Finding a target Young's modulus among crystals with the fluorite structure

Which of 10 crystals with the fluorite structure has a Young's modulus of 42.75 GPa, within 3.00 GPa? We calculate the Young's modulus with PBEsol in VASP, one candidate at a time.

Earlier calculations give the mean nearest-neighbour distance of each candidate:

| candidate | mean nearest-neighbour distance (Å) |
|---|---|
| SnO2 | 2.204 |
| PtPb2 | 2.905 |
| BaCl2 | 3.146 |
| TiBr2 | 2.822 |
| PdGe2 | 2.591 |
| CoGe2 | 2.419 |
| NiGe2 | 2.454 |
| PbF2 | 2.552 |
| BaH2 | 2.716 |
| SrH2 | 2.511 |

The choice follows a trend seen in earlier results for crystals with the fluorite structure. Those with a larger mean nearest-neighbour distance mostly have a lower Young's modulus. Our first choice, SnO2, yields 171.85 GPa. We need a lower value, so we choose PtPb2, with a larger mean nearest-neighbour distance of 2.905 Å. Its result is 45.00 GPa. The result lies within the tolerance of the target, which makes this the crystal we seek.